For Ga4InAs2P3 (R3m) I look for the biaxial strain in the (10-10) plane that brings the volume per atom to 21.57 Å³, give or take 0.06 Å³, using PBEsol in VASP 6.6.1. The settings available to me are -2, -1, 0, +1 and +2 %, and no others.

Starting point: 0 %, giving 22.14 Å³.

Stretching a crystal usually gives it more volume. With the current value too high, that points me to -1 %, and the run there gives 21.84 Å³.

The linear estimate from the last two runs is about -1.9 %. Nearest setting available: -2 %. Result: 21.54 Å³.

That is within the tolerance, so I stop here after three runs.

Below is each run from the steps above, kept in the order I carried them out.

| strain (%) | volume per atom (Å³) |
|---|---|
| 0 | 22.14 |
| -1 | 21.84 |
| -2 | 21.54 |